## Finding the share of Te replaced by Se that gives ZnCd3Te4 (P-43m) the wanted density

Question: at which share of Te replaced by Se does ZnCd3Te4 (P-43m) reach a density of 5.75 g/cm³, to within 0.01 g/cm³? The answer comes from Stillinger-Weber calculations run in LAMMPS 22 Jul 2025. We only have calculations at 0, 25, 50, 75 and 100 %, so those are the settings to choose from.

The search begins at 50 %, with a result of 5.77 g/cm³. That is too high, and one run doesn't show which way to go, so a second run follows at 25 %. It gives 5.81 g/cm³. The direction was wrong. Going the other way, the next run at 100 % gives 5.65 g/cm³. Since the target falls between the values at 50 % and 100 %, we try 75 %, which lies between the two, and get 5.71 g/cm³. Between the neighbouring settings 50 % and 75 % the result passes the target of 5.75 g/cm³, but both miss it by more than the tolerance. So no setting fits. The closest one is 50 %, with 5.77 g/cm³, and a straight line between the two results crosses the target at about 58 %.